### Searching crystals that contain oxygen for a target volume per atom

Goal: among 11 crystals that contain oxygen, one with a volume per atom of 15.22 Å³, within 0.50 Å³. The volume per atom is calculated per candidate with PBE in VASP 6.6.1.

The following table gives the known mean atomic mass for each candidate.

| candidate | structure | mean atomic mass (u) |
|---|---|---|
| Zn4BeO | P6/mmm | 47.76 |
| BaZr2O3 | Immm | 61.30 |
| Mg3Te2O | P4/mmm | 57.35 |
| HfSiO4 | I-4m2 | 45.10 |
| Al2O5 | Pmmn | 19.14 |
| SnBi3O | P6/mmm | 152.33 |
| Li3O | Fdd2 | 9.20 |
| TeO | Cmcm | 71.80 |
| SrO | P6/mmm | 51.81 |
| SnO | Pmma | 67.35 |
| MgCd2O3 | P6/mmm | 49.52 |

The search is guided by earlier results for crystals that contain oxygen: where the mean atomic mass is higher, the volume per atom is mostly larger too.

The search begins with HfSiO4, which gives 11.52 Å³.

The value is too low. SnO, with a higher mean atomic mass of 67.35 u, comes next and gives 18.30 Å³.

A straight line through the last two results puts the target at a mean atomic mass of about 57.24 u. Of those left, Mg3Te2O comes nearest (57.35 u), and it gives 22.20 Å³.

The result for Mg3Te2O moved away from the target, against the rule of thumb. The mean atomic mass is therefore not all that counts, and the search goes on. We need a lower value and therefore a lower mean atomic mass. The next candidate, Zn4BeO (47.76 u), yields 14.08 Å³.

Drawing a straight line through the last two results gives a mean atomic mass of about 49.11 u for the target. Next, then, is MgCd2O3 (49.52 u), with 15.37 Å³.

This is the crystal the search was looking for.